This workflow looks for the biaxial strain in the (100) plane that brings the in-plane stress of MgZn4O5 (Cm) to 3.6 GPa, with a tolerance of 0.3 GPa. The calculations use rigid-ion Morse in LAMMPS. Only the settings -2, -1, +1 and +2 % can be computed.

The first run, at +1 %, gives 1.7 GPa.

The next setting follows from the fact that more stretching needs more tensile stress. Since the value so far is too low, the run is made at +2 %, and the result is 3.4 GPa.

That is close enough to the target of 3.6 GPa, and the search stops after two runs.